**Selecting from crystals that contain cadmium by their minimum direct gap**

The aim is to find, among 9 crystals that contain cadmium, a crystal whose minimum direct gap is 1.575 eV within 0.300 eV. We calculate one candidate after another, using evGW0@r2SCAN in VASP. All structures used here had first been relaxed with HSE06. The mean atomic mass needs no new calculation. The values for all candidates are these:

```
candidate            structure  mean atomic mass (u)
Cd4SiGeO8                 P2/m                    48
NaCdF3        cubic perovskite                    38
RbCdF3        cubic perovskite                    51
CdCu2SiSe2S2              Fmm2                    61
Mg2ZnCdTe4                  Cm                    92
CsCdF3        cubic perovskite                    60
KCdF3         cubic perovskite                    42
Be2Cd3Se4S               I-4m2                    70
CdSe               zinc blende                    96
```

Earlier results for crystals that contain cadmium show that those with a higher mean atomic mass mostly have a smaller minimum direct gap, and we use this to guide the choice. For the first candidate, Be2Cd3Se4S, the calculation gives 2.166 eV. That is too high, so next comes a crystal with a higher mean atomic mass: Mg2ZnCdTe4, whose mean atomic mass is 92 u. It gives 2.802 eV. Mg2ZnCdTe4 takes us further from the target, which the rule of thumb does not predict. The mean atomic mass alone does not decide the outcome, so the search goes on. To bring the result down, we choose CdSe, whose mean atomic mass is higher at 96 u. The calculation gives 1.645 eV. So this is the crystal in question, and no further candidates need to be checked.